For Y2CdS4 (spinel), the biaxial strain in the (001) plane was sought at which the calculated volume per atom equals 25.1 Å³ within 0.1 Å³. All runs used PBEsol in VASP 6.6.1. Runs are restricted to -3, -1.5, 0, +1.5 and +3 %.

Starting at 0 %, the calculation yields 24.7 Å³.

So far the result is too low, and stretching a crystal usually gives it more volume. The search therefore moves to +1.5 %, where the value is 24.9 Å³.

A straight line through the last two runs reaches the target at about +3.0 %. The nearest available setting is +3 %, which gives 25.1 Å³.

This lies within the tolerance, so the search ends here.